**LuYSe2F2 (R-3m): finding the biaxial strain in the (0001) plane that gives a chosen volume per atom**

Which biaxial strain in the (0001) plane brings the volume per atom of LuYSe2F2 (R-3m) to 21.4 Å³, within 0.1 Å³? Calculations with MACE-MPA-0, carried out in MACE 0.3.16, settle this. Runs are possible at -1.6, -0.8, 0, +0.8 and +1.6 % and at no other setting.

A first calculation at -0.8 % gives 21.1 Å³. The value so far is too low. It is known that stretching a crystal usually gives it more volume. The next setting is therefore +0.8 %, on the side this points to. It gives 21.6 Å³. A linear estimate from the last two runs puts the target near +0.16 %. We run at 0 %, the closest available setting, and obtain 21.4 Å³. This lies within the tolerance. The search ends here.